# Finding the strain along [0001] under uniaxial stress that gives Al2Ga (CdI2 type) the wanted minimum optical phonon frequency

So here's the problem: for Al2Ga (CdI2 type), what strain along [0001] under uniaxial stress gives a minimum optical phonon frequency of 70.12 cm⁻¹, to within 1.00 cm⁻¹? We'll work it out with PET-OMAD-S calculations in UPET. Runs exist for -1.5, 0, +1.5 and +3 %. Those are the only settings we can pick from.

Our first setting is 0 %, and it gives 82.82 cm⁻¹. We're above the target, and from one run we can't see which way to go. The next run, at +3 %, gives 70.06 cm⁻¹. That is within the tolerance, so the search ends here, after two runs. An interpolation between the runs puts an exact 70.12 cm⁻¹ at roughly +2.99 %.